ErZnPb (half-Heusler), mean nearest-neighbour distance. Want 2.897 Å, within 0.003 Å. Will scan biaxial strain in the (001) plane. SevenNet-l3i5 calculations in SevenNet. We can compute at -3, -1.5, 0, +1.5 and +3 % and at no other settings.

First run at 0 %: 2.877 Å.

So far the value is too low. We know that stretching a crystal usually moves its atoms apart. That points to +1.5 %, which gives 2.895 Å. Close enough to 2.897 Å. Search done after two runs.